Among 11 crystals that contain tin, the aim is to find one with a band gap of 1.79 eV, within 0.10 eV. The band gap is calculated with PBEsol in VASP 6.6.1, one candidate at a time. Before these calculations, all structures had been relaxed with PBE.

The mean atomic mass of each candidate needs no new calculation. It is given in the table below.

```
candidate	structure	mean atomic mass (u)
Rb2SnF6	P-3m1	45
SnPbB12	P4/mmm	33
SnPbTeSe	P4/mmm	133
CdSnBiP	R3m	118
SnO2	P3_221	50
SnCO4	P4/nbm	32
Co2Cu3AgSn2	Amm2	82
CdSi2SnO7	C2	36
In3Au2Pd2Sn	Pmm2	134
Si2Sn	Imm2	58
TiSn3S8	R-3m	55
```

In crystals that contain tin, the band gap and the mean atomic mass have mostly varied in opposite directions in earlier results. The search relies on this tendency when choosing candidates. The first candidate is CdSnBiP. Its band gap comes out as 0.00 eV. Too low a value calls for a lower mean atomic mass. The candidate Co2Cu3AgSn2, with 82 u, is calculated next and gives 0.00 eV. The result is below the target. Moving to a lower mean atomic mass leads to CdSi2SnO7, whose mean atomic mass is 36 u. The calculation gives 2.54 eV. Drawing a straight line through the two latest results gives a mean atomic mass of roughly 50 u. Among those left, SnO2 lies nearest, at 50 u. It yields 1.85 eV. It meets the target of 1.79 eV within the tolerance. The search ends after four runs.